## Selecting one of the crystals of space group P2/m by its band gap

Out of 8 crystals of space group P2/m we seek one whose band gap is 2.75 eV to within 0.10 eV, computing the band gap for one candidate at a time with HSE06@PBE in GPAW. All calculations start from structures that were relaxed earlier with rev-vdW-DF2.

Known values of the mean atomic mass for the candidates are as follows.

| candidate | mean atomic mass (u) |
|---|---|
| HfPtSe4 | 115 |
| SnPbBr4 | 108 |
| CdPbBr4 | 107 |
| ZrPtS4 | 69 |
| PtSnSe2S2 | 89 |
| MgZnI4 | 100 |
| ZnCdBr4 | 83 |
| MgZnBr4 | 68 |

The choice of candidates is guided by a trend seen in earlier results for crystals of space group P2/m: where the mean atomic mass is higher, the band gap is mostly smaller. Candidate 1 is CdPbBr4, giving 3.54 eV. The value is too high. We move to a higher mean atomic mass and take HfPtSe4 (115 u), which gives 0.46 eV. A linear estimate from the last two results places the target near a mean atomic mass of 109 u. The closest remaining candidate is SnPbBr4, with 108 u, which yields 2.73 eV. With this the search is complete. This crystal meets the target of 2.75 eV within the tolerance.